Which of these 8 crystals of space group R3m that contain selenium has a band gap of 0.88 eV, within 0.06 eV? I calculated the band gap with LAK in VASP 6.6.1, one candidate at a time. Structure relaxation was done earlier with r2SCAN, and I kept those structures here. The table below lists the mean atomic mass of each candidate, which was already known.

| candidate | mean atomic mass (u) |
|---|---|
| AuSbTeSe | 131.33 |
| GeSnTeSe | 99.48 |
| Zn6CdTe4Se3 | 89.43 |
| MgInAsSe | 73.25 |
| CuSbTeSe | 97.97 |
| HfSn3Se4S4 | 81.56 |
| AgSbTeSe | 109.05 |
| Cd7Se3S4 | 82.29 |

For crystals of space group R3m that contain selenium, earlier results point to a pattern: a higher mean atomic mass usually comes with a smaller band gap. That is what I went by here. I started with AuSbTeSe, which gives 0.00 eV. To bring the value up I chose GeSnTeSe, with a lower mean atomic mass (99.48 u). It gives 0.63 eV. By a straight line through the two latest results, the target lies near a mean atomic mass of 86.84 u. So next is Zn6CdTe4Se3, at 89.43 u: 0.84 eV. This is the crystal I was looking for, so the search ends here.